## Screening crystals of space group Fm-3m for a given value of Debye temperature

Among 13 crystals of space group Fm-3m, the aim is to find a crystal with a Debye temperature of 348.98 K, within 20.00 K. The calculations use SevenNet-l3i5 in SevenNet 0.13.0 and treat one candidate at a time.

The following table lists the volume per atom of each candidate, taken from earlier calculations.

<table>
<tr><th>candidate</th><th>volume per atom (Å³)</th></tr>
<tr><td>AlInFe6C2</td><td>11.044</td></tr>
<tr><td>SrCaSn2O6</td><td>13.671</td></tr>
<tr><td>Cs2ReCl6</td><td>33.386</td></tr>
<tr><td>K2NbBiO6</td><td>14.260</td></tr>
<tr><td>NaHf2BiO6</td><td>13.884</td></tr>
<tr><td>Cs2TaCl6</td><td>33.748</td></tr>
<tr><td>Sr2HfPbO6</td><td>14.903</td></tr>
<tr><td>HfTiCl6</td><td>30.177</td></tr>
<tr><td>Ba2TiRuO6</td><td>13.237</td></tr>
<tr><td>HfZnF6</td><td>16.667</td></tr>
<tr><td>Ba2TiTaO6</td><td>13.738</td></tr>
<tr><td>TiIr7</td><td>14.420</td></tr>
<tr><td>CaSn2PbO6</td><td>13.747</td></tr>
</table>

Since earlier results for crystals of space group Fm-3m show that those with a larger volume per atom mostly have a lower Debye temperature, the volume per atom of each candidate offered a guide to where its Debye temperature would lie.

Cs2TaCl6 is calculated first. Its Debye temperature is 92.80 K. This is too low, so a crystal with a smaller volume per atom is next: HfZnF6, whose volume per atom is 16.667 Å³. It gives 339.15 K. This is the crystal sought, since its result meets the target of 348.98 K.